At which thickness of a film with (110) faces does the minimum direct gap of ZnTe (zinc blende) reach 1.467 eV, within 0.040 eV? PBE calculations in GPAW answer this. Runs can be done only at 4.4, 8.7, 13.1 and 17.5 Å.

At 13.1 Å, the first result is 1.564 eV. The value is too high, and with only one run the direction is open, so a second run is made at 17.5 Å. Result: 1.454 eV. That meets the target 1.467 eV within the tolerance. Search complete after two runs.